### Electronic permittivity of CsCl (CsCl type) as a function of share of Cl replaced by Br

Calculations with PBEsol in the unnamed code were run to find the share of Cl replaced by Br that brings the electronic permittivity of CsCl (CsCl type) to 3.08, within 0.01. Only the following settings are available for the runs: 0, 25, 50, 75 and 100 %.

Starting at 0 %, the calculation yields 2.98.

A value that is too low, from a first run at an extreme setting, leaves settings on one side only. Next in line was 50 %, which gave 3.08.

This lies within the tolerance, and the search ends here.